The question here is which biaxial strain in the (100) plane gives Sr2ZnN2 (I4/mmm) a minimum direct gap of 0.787 eV, within 0.005 eV. I calculated it with PBEsol in VASP. I have -2, -1, 0, +1 and +2 % to choose from when setting up runs, and nothing in between.

At 0 % the result is 0.769 eV. That is too low, and one run does not show which way to go, so I tried −2 %. It gives 0.800 eV. From a linear estimate over the last two runs, the target should be near −1.2 %. The nearest setting I can use is −1 %: 0.787 eV. This meets the target of 0.787 eV within the tolerance, and I stopped after three runs.